**Worked example: the strain along [010] under uniaxial stress at which TaNbSe3 (P2_1/m) reaches a given uniaxial stress**

For TaNbSe3 (P2_1/m) we seek the strain along [010] under uniaxial stress that brings its uniaxial stress to -1.40 GPa, allowing a tolerance of 0.30 GPa. The calculations are run with PET-OMAD-S in UPET. The settings at which a run can be made are -3, -1.5, +1.5 and +3 %, and none besides.

The first run, at +3 %, gives 2.74 GPa. As the current value is too high and more stretching needs more tensile stress, the search moves to -1.5 %. This gives -1.58 GPa. This meets the target of -1.40 GPa within the tolerance, and the search ends after two runs.